This search looks for the share of Ni replaced by Cu that brings the lattice parameter b of Ni3Pt (Cmmm) to 7.1128 Å, with a tolerance of 0.0010 Å, using EAM calculations run in LAMMPS. The calculations are restricted to the following settings: 0, 4.17, 8.33 and 16.67 %.

At 8.33 %, the starting point, the result is 7.1250 Å.
Because the value lies above the target and the direction is not yet known, we add a run at 4.17 %. It yields 7.1170 Å.
The direction was right and the step too short. A run further on, at 0 %, gives 7.1132 Å.
Since this matches the target of 7.1128 Å within the tolerance, no further runs are needed.